Which share of Ga replaced by Al gives GaInSeS (P3m1) a lattice parameter a of 3.8104 Å, within 0.0010 Å? Calculations with PBE+D3(BJ) in the unnamed plane-wave code settle this. We can run the calculations only at 0, 33.3, 66.7, 83.3 and 100 %.

We start at 83.3 % and get 3.7899 Å.

The value is too low. With only one run we cannot tell the direction, so a second run at 66.7 % follows and gives 3.7951 Å.

The linear estimate from the last two runs points to about 18 %, so we run the nearest setting, 33.3 %, and get 3.8037 Å.

A straight line through the last two runs reaches the target at about 7 %. The nearest available setting is 0 %, which gives 3.8107 Å.

This lies within the tolerance, so the search stops here after four runs.